Which of 10 films that contain rubidium has an ionisation energy of 6.26 eV, within 0.10 eV? The ionisation energy is calculated for one candidate at a time with HSE06@PBE in GPAW. Before these calculations, all crystal structures had been relaxed with r2SCAN.

Earlier calculations give the band gap for each candidate. They are listed below.

| candidate | crystal structure | film | band gap (eV) |
|---|---|---|---|
| Rb2PdC2(11-20) | P-3m1 | 8.0 Å | 1.80 |
| RbInTe2(101) | I4/mcm | 5.6 Å | 2.60 |
| CsRb2I3(001) | – | 12 Å, Rb at the surface | 4.57 |
| Rb2PtI6(111) | Fm-3m | 12.9 Å | 1.40 |
| RbNaF2(110) | P4/mmm | 7.9 Å | 6.33 |
| Rb2SnBr6(111) | Fm-3m | 12.3 Å | 2.57 |
| RbAuI3(100) | C2/m | 17.6 Å | 1.14 |
| Rb2S(111) | antifluorite | 4.5 Å | 2.47 |
| RbF(001) | rock salt | 11.5 Å | 6.79 |
| CsRbO2(100) | Imm2 | 6.3 Å | 2.11 |

In films that contain rubidium, band gap and ionisation energy mostly rise together, according to earlier results. So a larger band gap points to a higher ionisation energy. This guides the choice.

Rb2PtI6(111) goes first and gives 6.07 eV. Since this falls short of the target, the search moves to a larger band gap. Rb2PdC2(11-20) has 1.80 eV and gives 3.56 eV. Against the rule of thumb, Rb2PdC2(11-20) moved the result further from the target. The band gap alone does not settle it. The search continues. Since the value is too low, the next candidate should have a larger band gap. CsRb2I3(001), with 4.57 eV, gives 6.25 eV. The target is met by CsRb2I3(001), with 6.25 eV, after three runs.